### Picking a crystal with a set maximum zone-centre phonon frequency without LO shift from crystals of three elements

Here the task is to pick, out of 11 crystals of three elements, one whose maximum zone-centre phonon frequency without LO shift is 281 cm⁻¹, within 10 cm⁻¹. Each candidate is run separately with RPBE+D3 in GPAW.

Based on earlier calculations, the candidates have the following volume per atom:

| candidate | structure | volume per atom (Å³) |
|---|---|---|
| Li2LaCd | Heusler | 24.212 |
| Li2LaGa | Heusler | 21.052 |
| MgHgI4 | P-4m2 | 42.208 |
| Li2LaIn | Heusler | 23.018 |
| In2SeS | P-3m1 | 28.657 |
| Al2PN | P3m1 | 15.155 |
| SiSnC2 | R3m | 13.318 |
| Ga2SeS | P-3m1 | 23.985 |
| GaInP2 | R3m | 23.527 |
| GaAlAs2 | P-4m2 | 23.424 |
| Li2LaAl | Heusler | 21.793 |

For crystals of three elements, earlier results suggest that a larger volume per atom usually comes with a lower maximum zone-centre phonon frequency without LO shift, so the choice follows that trend. Starting with Li2LaIn, the result is 299 cm⁻¹. That is too high, so a crystal with a larger volume per atom comes next: GaInP2, whose volume per atom is 23.527 Å³. It gives 351 cm⁻¹. That moved away from the target for GaInP2, so the rule based on volume per atom clearly has limits. With the last result too high, Li2LaCd follows (volume per atom 24.212 Å³, which is larger), and it gives 283 cm⁻¹. This crystal matches 281 cm⁻¹ within tolerance, which ends the search.